Here we're looking for the biaxial strain in the (10-10) plane that gives TiS (NiAs type) a minimum optical phonon frequency of 212 cm⁻¹, within 1 cm⁻¹. The calculations are done with MACE-MPA-0 in MACE 0.3.16. The runs are limited to -2.4, -1.6, -0.8 and 0 %, with nothing in between.

The first run, at 0 %, gives 199 cm⁻¹.

Here the first run already used the outermost setting and landed too low. With only one side left to try, we take -0.8 %, and the result is 203 cm⁻¹.

The linear estimate from the last two runs puts the target at about -2.60 %. At -2.4 %, the nearest option, we get 211 cm⁻¹.

This result meets the target within the tolerance, and with three runs made, we're finished.